Target band gap within a set of crystals that contain bromine

Which of 11 crystals that contain bromine has a band gap of 6.9 eV, within 0.1 eV? To answer this, candidates are calculated one after another using PBE0 in VASP.

The table below lists the known mean atomic mass of each candidate.

```
candidate         structure  mean atomic mass (u)
RbBr              CsCl type                  82.7
LiBr              rock salt                  43.4
KBr             zinc blende                  59.5
KBr                     R3m                  59.5
KBr               rock salt                  59.5
RbBr            zinc blende                  82.7
Cs3CdBr5             I4/mcm                 101.2
CsSnBr3    cubic perovskite                  98.3
CsBr            zinc blende                 106.4
CsBr              CsCl type                 106.4
RbBr              rock salt                  82.7
```

In earlier work on crystals that contain bromine, those with a higher mean atomic mass were mostly found to have a smaller band gap. Candidates are picked with this in mind.

The first candidate is RbBr (rock salt), whose band gap comes out at 6.2 eV. This is too low, so a crystal with a lower mean atomic mass comes next: KBr (zinc blende), whose mean atomic mass is 59.5 u. It gives 6.1 eV. Contrary to expectation, KBr (zinc blende) takes the value further from the target, which shows that the mean atomic mass does not determine everything. The search goes on. Since the result is below the target, LiBr is chosen next for its lower mean atomic mass of 43.4 u. Its result is 6.9 eV. That matches the target of 6.9 eV to within tolerance, so this crystal is the one sought, found after three runs.